Goal: a maximum zone-centre phonon frequency without LO shift of 705.88 cm⁻¹, within 20.00 cm⁻¹, among 11 crystals that contain tantalum. Candidates are run singly with PET-MAD-S 1.6 in UPET. The bulk modulus of each candidate is known from earlier calculations and is listed below.

```
candidate            bulk modulus (GPa)
Ta2NbN3 (P-6m2)                  275.78
HfTa2NbC4 (R3m)                  250.32
TaNbC2 (P4/mmm)                  236.82
Ta4InTe4Se4 (F-43m)               53.01
ZrTa5C6 (C2/m)                   247.07
TaNb2VN4 (Pmm2)                  299.03
HfTaMo4 (Cmmm)                   175.80
TaNb2VN4 (P3m1)                  282.42
HfTaW2Mo2 (Imm2)                 197.93
Ba2TaInO6 (P4/mmm)               144.92
TaN (wurtzite)                   272.35
```

Earlier results for crystals that contain tantalum show that those with a higher bulk modulus mostly have a higher maximum zone-centre phonon frequency without LO shift. This guides the choice of the next candidate.

ZrTa5C6 is calculated first and gives 625.37 cm⁻¹.

To raise the value, Ta2NbN3 (bulk modulus 275.78 GPa, so higher) is tried: 726.86 cm⁻¹.

Estimating linearly, the target corresponds to a bulk modulus of about 269.85 GPa. TaN, at 272.35 GPa, is run next and gives 703.60 cm⁻¹.

This is close enough to 705.88 cm⁻¹. The crystal sought has been found after three runs.